Target: a Fermi velocity of 4.360 ×10⁵ m/s ± 0.010 ×10⁵ m/s for MgZrInRu (P4mm). Setting varied: strain along [110] under uniaxial stress. Method: PBEsol in VASP. Runs are available only at -1.5, 0, +1.5 and +3 %.

At 0 %, the starting point, the result is 4.156 ×10⁵ m/s. Below target. A second point at +1.5 % is needed to see the direction and gives 4.240 ×10⁵ m/s. From the last two runs, a straight line places the target at roughly +3.6 %, so the nearest available setting, +3 %, is run next and gives 4.365 ×10⁵ m/s. This is within the tolerance, and the search ends.